The task is to find the pressure at which the band gap of RbPbI2Br (Pmmm) reaches 0.4 eV, within 0.1 eV. Each run is a PBEsol calculation in VASP. Calculations can be performed at 0, 2, 4 and 8 GPa only.

Starting at 0 GPa, the run returns 2.0 eV. With the first run at an end of the range and its value too high, only one direction is left to explore. The workflow continues with 2 GPa: 1.6 eV. A straight line through the last two runs reaches the target at about 8.0 GPa. The nearest available setting is 8 GPa, which gives 0.4 eV. The target of 0.4 eV is met within the tolerance after three runs.